This search uses PET-OMAD-S+D3(BJ) in UPET to calculate the Young's modulus of 12 crystals that contain sulfur, one at a time, until one comes to 50.48 GPa within 3.00 GPa. From previous calculations, the volume per atom of every candidate is known. The table lists them.

```
candidate    structure  volume per atom (Å³)
WMoTeSe2S           Pm                19.377
W2MoTeS5            Cm                17.638
Al4TeSeS2         P3m1                23.003
Mo4TeSe3S4        P3m1                17.911
W2Mo2SeS7           Pm                16.710
WMoTe2SeS       Pmn2_1                20.258
Al3GaTe2SeS       P3m1                25.073
Mo4Te2Se5S          Pm                19.352
MgZn5Te3S3        P3m1                23.261
CdZnS2            P3m1                21.257
Sr4SeS3          Pm-3m                26.358
MgZnCd2S4           Cm                22.090
```

The choice is guided by a trend seen earlier for crystals that contain sulfur: those with a larger volume per atom tend to have a lower Young's modulus. For the first candidate, CdZnS2, the calculated Young's modulus is 60.68 GPa. The result is above the target. Moving to a larger volume per atom, we try MgZnCd2S4 (22.090 Å³), which gives 51.09 GPa. This crystal fits the target, and the search ends here.